We search for the biaxial strain in the (10-10) plane at which the minimum direct gap of CdTe (wurtzite) equals 1.507 eV within 0.009 eV, using B3LYP in PySCF 2.15.1. The geometries are those obtained by relaxing each crystal with r2SCAN. Runs can only be done at -1.6, -0.8, 0, +0.8 and +1.6 %. Nothing in between is available.

The search begins at 0 %, with a result of 1.668 eV. Too high so far, and one run alone gives no direction. At -0.8 %, the second run yields 1.682 eV. Moving in the opposite direction, to +0.8 %, gives 1.589 eV. From a linear estimate through the last two points, the target lies near +2.21 %. The closest available setting, +1.6 %, yields 1.510 eV. This meets the tolerance, which ends the search after four runs.